Adjustment of strain along [100] under uniaxial stress to set the volume per atom of Si3Ge3N8 (Pm)

Target: a volume per atom of 11.77 Å³ for Si3Ge3N8 (Pm), to within 0.01 Å³. Variable: strain along [100] under uniaxial stress. Calculations: CHGNet 0.3.0, the chgnet package. Calculations are available only at -1.5, 0, +1.5 and +3 %.

The first run, at 0 %, gives 11.71 Å³. It is known that stretching a crystal usually gives it more volume. As the value so far is too low, the search continued with +3 %. The result was 11.83 Å³. The straight line through the previous two results meets the target at roughly +1.5 %, so the next run is at +1.5 %, the closest setting available. It gives 11.77 Å³. The deviation from the target 11.77 Å³ is within the tolerance, so the search stops here.